This brief searches 14 films that contain tin for an ionisation energy of 8.340 eV within 0.100 eV. Candidates are calculated one by one with r2SCAN in GPAW 26.7.0.

The band gap of each candidate, from earlier calculations, is listed below.

```
candidate,crystal structure,film,band gap (eV)
HfSnO4(100),Cmmm,10.2 Å,1.7
Si3Ge2Sn(11-20),P3m1,"6.0 Å, H-capped",1.7
CdSnPbTe3(11-20),P3m1,8.8 Å,0.8
Si2GeSnC2(010),Cm,3.4 Å,1.6
Cs2SnBr6(111),Fm-3m,18.7 Å,2.0
GeSnO4(100),P-42_1m,6.9 Å,2.4
Cu2SnS3(010),Cc,5.8 Å,0.2
SnO2(0001),P3_221,6.3 Å,1.9
BaAg2SnS4(010),I222,10.7 Å,1.6
Sn3N4(0001),P6_3/m,3.4 Å,1.6
SnTe(110),rock salt,4.5 Å,1.0
SnSiO4(010),Cmmm,6.4 Å,2.4
ZnSn2O3(100),C2/m,4.4 Å,1.0
Cd2Sn3O8(110),C2/m,10.9 Å,1.5
```

In films that contain tin, as earlier results show, a higher ionisation energy mostly accompanies a larger band gap. The search uses this as a guide.

1. Starting with Cs2SnBr6(111), the calculated ionisation energy is 6.552 eV.
2. Below target. Next is GeSnO4(100), whose band gap is larger, at 2.4 eV. It returns 8.370 eV.

This crystal is the one sought, and the search ends.